Here we search 12 films that contain titanium for a surface energy of 2.103 J/m², allowing 0.070 J/m² either way. Every calculation is an EAM run in LAMMPS, made for one candidate before moving on.

For each candidate the mean nearest-neighbour distance has been calculated before, and the values are listed in the table.

```
candidate,crystal structure,film,mean nearest-neighbour distance (Å)
TiTaW2(010),Cmm2,9.0 Å,2.758
TiAg2Au(110),P4/mmm,7.1 Å,2.790
TiAg3(111),Cu3Au type,4.7 Å,2.794
TiTa2W3(100),P2/m,11.2 Å,2.708
TiNiWMo(110),F-43m,8.7 Å,2.645
TiCu(100),Pnma,10.4 Å,2.703
TiW4(100),C2/m,12.9 Å,2.713
TiW7(010),Cmmm,8.9 Å,2.731
TiW(100),Cmmm,6.3 Å,2.755
Ti3Co2Mo(110),Fmm2,8.6 Å,2.552
ZrTi3(0001),P6_3/mmc,7.0 Å,2.956
ZrTi2(11-20),P-6m2,9.4 Å,2.830
```

Previous results for films that contain titanium suggest that a larger mean nearest-neighbour distance generally accompanies a lower surface energy. The choice of candidate is guided by this.

1. We begin with ZrTi3(0001), and its surface energy is found to be 1.365 J/m².
2. Too low, so a smaller mean nearest-neighbour distance is wanted. We take ZrTi2(11-20) (2.830 Å), which yields 1.301 J/m².
3. This result for ZrTi2(11-20) runs against the rule of thumb, showing that other things besides the mean nearest-neighbour distance matter. The search continues. Since the value is too low, we choose TiW4(100), with a smaller mean nearest-neighbour distance of 2.713 Å, and obtain 3.163 J/m².
4. A linear estimate from the last two results points to a mean nearest-neighbour distance of roughly 2.780 Å. Among those not yet tried, TiAg2Au(110) lies nearest with 2.790 Å, and we obtain 1.042 J/m².
5. The straight line through the last pair of results reaches the target at a mean nearest-neighbour distance of about 2.751 Å. We therefore take TiW(100), whose mean nearest-neighbour distance is 2.755 Å, and find 2.255 J/m².
6. Drawing a straight line through the two most recent results, we expect the target near a mean nearest-neighbour distance of 2.759 Å. The closest remaining candidate is TiTaW2(010), at 2.758 Å, which yields 2.077 J/m².

So this is the crystal we were seeking, and no further candidates need be examined.